## Pressure as a control parameter for the lattice parameter a of LiNiO2 (R-3m)

The target is a lattice parameter a of 2.819 Å for LiNiO2 (R-3m), with an accepted deviation of 0.002 Å. The required pressure is found from a series of PBEsol calculations in VASP. Only the settings 0, 2, 4 and 8 GPa are available for runs.

The search is started at 0 GPa, where 2.858 Å is found. The next setting is 4 GPa, since the value so far is too high and pressure usually shortens the lattice parameters. The run with 4 GPa returns 2.837 Å.

From a linear estimate based on the last two results, the target is expected near 7.4 GPa. The closest setting that can be used is 8 GPa, where 2.819 Å is obtained. This is within the tolerance around the target of 2.819 Å, and the search is ended after three runs.